Matching a desired Young's modulus within crystals that contain niobium

Which of 9 crystals that contain niobium has a Young's modulus of 389.26 GPa, within 10.00 GPa? To answer this, the Young's modulus is calculated candidate by candidate at the PET-OMAD-S level using UPET. The table below gives the mean nearest-neighbour distance of each candidate, taken from previous calculations.

```
candidate    structure  mean nearest-neighbour distance (Å)
HfNb3B8         P6/mmm                                 2.00
NbNiRuSi2        I-4m2                                 2.40
TaNbSb4           P2/m                                 2.84
NbW2Si4Ge2        C2/m                                 2.61
Nb4CN3          P4/mmm                                 2.18
Ta3NbN4             C2                                 2.21
ScNbVMo             Pm                                 2.64
Sc5Nb             Pmm2                                 2.90
ZrHf4NbC2N4       Amm2                                 2.24
```

The choice of candidates is guided by the observation, from earlier results for crystals that contain niobium, that a larger mean nearest-neighbour distance tends to coincide with a lower Young's modulus.

For the first candidate, HfNb3B8, the calculated Young's modulus is 461.31 GPa. With the value too high, a larger mean nearest-neighbour distance is sought, and Nb4CN3 (2.18 Å) is selected. It returns 387.14 GPa. This crystal therefore meets the criterion of 389.26 GPa, and the search concludes after two runs.